We ask which of 12 crystals that contain cadmium has a density of states near the Fermi level of 0.394 states/eV per atom, within 0.010 states/eV per atom. The density of states near the Fermi level is calculated with optB88-vdW in CP2K 2026.2, one candidate at a time.

As a starting point, the following table gives the volume per atom of each candidate, taken from earlier calculations.

```
candidate          volume per atom (Å³)
CaCdAu2 (Heusler)                 21.48
Cd4TeSeS2 (P4mm)                  25.27
Cd4As2Se (P-6m2)                  30.98
SrCd2Ge2 (I4/mmm)                 25.28
SrCd2Sb2 (P-3m1)                  31.79
Cd4TeSe2S (P4mm)                  25.11
CdSnS2 (P4/mmm)                   23.46
CdPtTeSe (P4/mmm)                 23.24
Cd3Pt2Sn (R3m)                    22.83
CaCdPd2 (Heusler)                 19.39
Cd4Te3S (Pm-3m)                   27.37
CdHgAsCl (P3m1)                   31.55
```

The choice of candidates is guided by earlier results for crystals that contain cadmium, in which a larger volume per atom usually came with a lower density of states near the Fermi level.

1. For Cd4As2Se, the first candidate, the calculated density of states near the Fermi level is 0.100 states/eV per atom.
2. This is too low, so a crystal with a smaller volume per atom is chosen next: CdPtTeSe, with a volume per atom of 23.24 Å³. It gives 0.396 states/eV per atom.

This crystal is therefore the one being looked for, and the search stops.